## Density of Zn2TeSe (P-4m2) as a function of biaxial strain in the (100) plane

The question is which biaxial strain in the (100) plane brings the density of Zn2TeSe (P-4m2) to 5.394 g/cm³, within 0.005 g/cm³. It is answered by Stillinger-Weber calculations carried out with LAMMPS. Runs are available at -0.5, 0, +0.5 and +1 % and at no intermediate or further settings.

At 0 %, the first calculation gives 5.461 g/cm³. Because stretching a crystal usually lowers its density, a value that is too high indicates which side to search. The next setting was +0.5 %, and the result was 5.429 g/cm³. From the last two runs, a linear estimate gives roughly +1.05 %. The next run is therefore at +1 %, the nearest possible setting, and gives 5.396 g/cm³. This meets the target within the tolerance. The search stops here, with three runs made in total.